The search looked for an elastic constant C44 of 36.70 GPa, within 1.00 GPa, among 9 crystals of space group R3m that contain tellurium. Each candidate was calculated in turn in VASP at the PBE+D3(BJ) level.

The mean nearest-neighbour distance of each candidate, known from earlier calculations, was as follows.

| candidate | mean nearest-neighbour distance (Å) |
|---|---|
| InBiTeSe2 | 2.851 |
| ReTeS | 2.500 |
| ScBiTe2S | 2.845 |
| Sc2Te2Se | 2.773 |
| Sb2Te2Se | 2.953 |
| BiSbTe3 | 3.063 |
| Bi2Te2Se | 3.023 |
| BiAsTe2S | 2.871 |
| CdPbTe2 | 2.897 |

The search was guided by a trend seen earlier for crystals of space group R3m that contain tellurium: where the mean nearest-neighbour distance was larger, the elastic constant C44 was mostly higher as well.

1. The calculation for ReTeS, the starting candidate, gave 8.15 GPa.
2. A candidate with a larger mean nearest-neighbour distance was needed because the result was too low. ScBiTe2S, with 2.845 Å, gave 32.75 GPa.
3. From the last two results, a straight line gave a mean nearest-neighbour distance of about 2.900 Å for the target. CdPbTe2, at 2.897 Å, was the nearest remaining crystal and gave 2.09 GPa.
4. CdPbTe2 went against the expected trend, moving away from the target, which showed that more than the mean nearest-neighbour distance mattered. A candidate with a larger mean nearest-neighbour distance was needed because the result was too low. BiSbTe3, with 3.063 Å, gave 36.89 GPa.

This crystal matched the target of 36.70 GPa, and the search was ended after four runs.